The task is to find the strain along [010] under uniaxial stress that brings the volume per atom of RbAu3S2 (C2/m) to 27.63 Å³, within 0.02 Å³, using r2SCAN in VASP. Our options for the calculation are -2.25, -1.5, -0.75 and 0 %. Any answer has to be one of these.

The first run, at 0 %, gives 28.11 Å³.

So far the result is too high. We know that stretching a crystal usually gives it more volume. That points us to -1.5 %, which comes out at 27.79 Å³.

Put a straight line through the last two results and it crosses the target around -2.25 %. The closest setting on offer is -2.25 %, which gives 27.62 Å³.

So we are within the tolerance of the target and can stop here.

Below is every run from the steps above, kept in the order they happened.

```
strain (%),volume per atom (Å³)
0,28.11
-1.5,27.79
-2.25,27.62
```